We seek, among 13 zirconium vacancies, a crystal whose defect formation energy is 15.710 eV, to within 0.500 eV. Candidates are calculated one after another with SevenNet-l3i5 in SevenNet 0.13.0. The following table gives the outward shift of the neighbours of the candidates. The values come from earlier calculations.

```
candidate,crystal structure,defect,mean outward shift of neighbours (Å)
ZrTa2C3,P-3m1,"Zr vacancy, cell of 23 atoms",0.04
Zr6CN5,P2/m,"Zr vacancy (site 2 of 4), cell of 23 atoms",0.11
ZrMoN2,P-6m2,"Zr vacancy, cell of 31 atoms",-0.02
ZrAlWC,P-6m2,"Zr vacancy, cell of 31 atoms",0.00
ZrTi2O,Cmmm,"Zr vacancy (4-fold site), cell of 31 atoms",0.06
ZrV2,cubic Laves,"Zr vacancy, cell of 23 atoms",0.08
Zr3HfO8,I-42m,"Zr vacancy (8-fold site), cell of 23 atoms",0.20
Zr2TiPtSi4,Pm,"Zr vacancy (15-fold site), cell of 31 atoms",-0.03
Ba2ZrTiO6,Fm-3m,"Zr vacancy, cell of 39 atoms",0.12
Zr6C5N,P-3m1,"Zr vacancy (site 3 of 3), cell of 35 atoms",0.13
Zr3PbO4F6,Fm-3m,"Zr vacancy, cell of 27 atoms",0.15
ZrHf2C3,P-3m1,"Zr vacancy, cell of 23 atoms",0.08
ZrSi2,Cmcm,"Zr vacancy, cell of 29 atoms",-0.15
```

Earlier results for zirconium vacancies show that those with a larger outward shift of the neighbours mostly have a higher defect formation energy. This trend guides the choice of the next candidate. For the Zr vacancy in Zr6C5N, the first candidate, the calculation yields 7.854 eV. The result falls short of the target. We therefore turn to the Zr vacancy in Zr3HfO8, whose outward shift of the neighbours of 0.20 Å is larger. Its value is 15.582 eV. The tolerance is satisfied. The search ends with this crystal.